## Finding the pressure that sets the mean nearest-neighbour distance of MgH2 (rutile)

Which pressure brings the mean nearest-neighbour distance of MgH2 (rutile) to 1.86 Å within 0.01 Å? Runs with MACE-MPA-0+D3(BJ) in MACE answer this. We can only run the calculations at 0, 2.5, 5 and 7.5 GPa.

Starting at 0 GPa yields 1.89 Å. The value so far is too high. Since pressure usually brings the atoms closer together, the next setting is 2.5 GPa. It gives 1.86 Å. This lies within the tolerance of the target. The search took two runs.